Dependence of the volume per atom of LiF (rock salt) on share of Li replaced by K

We sought the share of Li replaced by K at which the volume per atom of LiF (rock salt) reaches 17.3 Å³, within 0.5 Å³, using optB88-vdW calculations in CP2K. Only the settings 0, 25, 75 and 100 % can be computed.

We started at 0 % and obtained 8.2 Å³. The search began at an extreme setting. That run gave a value below the target. All remaining candidates therefore lie on one side. The next run, at 25 %, gives 12.5 Å³.

A straight line through the last two runs reaches the target at about 53 %. The nearest available setting is 75 %, which gave 17.2 Å³. This meets the tolerance. In total, the search required three runs.